We look for the share of Ge replaced by Sn at which the density of states near the Fermi level of SiGe2C (Pmn2_1) reaches 0.285 states/eV per atom, within 0.002 states/eV per atom, and answer this with PBEsol calculations in GPAW. We restrict the search to 0, 37.5, 50, 87.5 and 100 %, since the setup allows runs at these settings only.

The first result is 0.247 states/eV per atom, at 0 %. Because the first run starts at the end of the available range and falls short of the target, the search continues only on the remaining side. Setting 37.5 % follows and yields 0.285 states/eV per atom. The value is close enough to 0.285 states/eV per atom, so no further runs follow.